Finding the strain along [0001] under uniaxial stress at which Mg2ZnO3 (P-3m1) reaches a target minimum direct gap

Calculations with HSE06@PBE in GPAW 26.7.0 are used to find the strain along [0001] under uniaxial stress that brings the minimum direct gap of Mg2ZnO3 (P-3m1) to 5.09 eV, within 0.01 eV. Before these calculations, the structures were relaxed with PBEsol. Calculations can be done at -3, -2, -1 and 0 % and at no other setting.

The search begins at −2 %, with a result of 5.24 eV. Too high as it stands, the result leaves the direction open, so a second run is made at −1 %, giving 5.17 eV. By a linear estimate from the last two runs, the target lies at about +0.1 %. The next run is at 0 %, the nearest available setting, and gives 5.09 eV. With this value the target of 5.09 eV is met, and no further run is needed.